This part searches for a value of the biaxial strain in the (001) plane that brings the mean nearest-neighbour distance of NiSi (Pnma) to 2.271 Å. Results within 0.001 Å count as a match. The method is PET-MAD-S 1.6, and the program is UPET 0.3.1. The set of possible settings is -1, 0, +1 and +2 %, and no others can be run.

The search begins at 0 %. Here the result is 2.266 Å.

So far the result is too low. Since stretching a crystal usually moves its atoms apart, the next setting should be +1 %. The run with +1 % gives 2.271 Å. The result matches 2.271 Å within the tolerance. So the search stops after two runs.